Our question: which of 11 crystals that contain oxygen has a bulk modulus of 263 GPa, within 8 GPa? We calculate the bulk modulus for one candidate at a time, with rigid-ion Morse in LAMMPS.

Earlier calculations give the volume per atom of each candidate. They are listed below.

| candidate | volume per atom (Å³) |
|---|---|
| CaZn6O7 (Imm2) | 12.36 |
| MnZn3O4 (Pm-3m) | 9.52 |
| TiSiSnO6 (P1) | 15.22 |
| MgZn6O7 (Cm) | 11.72 |
| BaSr2O3 (P-3m1) | 18.19 |
| ZrO2 (fluorite) | 11.01 |
| MnZn2O3 (Imm2) | 12.35 |
| Ba4ZrSnO8 (C2/m) | 16.71 |
| SiSn3O8 (Immm) | 11.06 |
| ZrAl2O5 (Cmcm) | 11.21 |
| SiGe2SnO8 (Imm2) | 9.74 |

We can use a trend seen in crystals that contain oxygen. Those with a larger volume per atom mostly have a lower bulk modulus.

The first candidate is MgZn6O7. Its bulk modulus comes out at 147 GPa.

Since the value is too low, a crystal with a smaller volume per atom is chosen next. This is SiGe2SnO8, with 9.74 Å³, and it gives 263 GPa.

So this is the crystal that matches the target of 263 GPa. The search ends.